Using LDA in VASP 6.6.1, the biaxial strain in the (0001) plane was adjusted from run to run to bring the band gap of Zn3TeS2 (P3m1) to 0.18 eV, within 0.01 eV. The available settings are limited to -1, 0, +1 and +2 %.

A first calculation at 0 % returns 0.23 eV. The value is above the target. With only one point the direction is unclear, so -1 % is tried next, giving 0.18 eV. This is within the tolerance of the target, so the search ends here.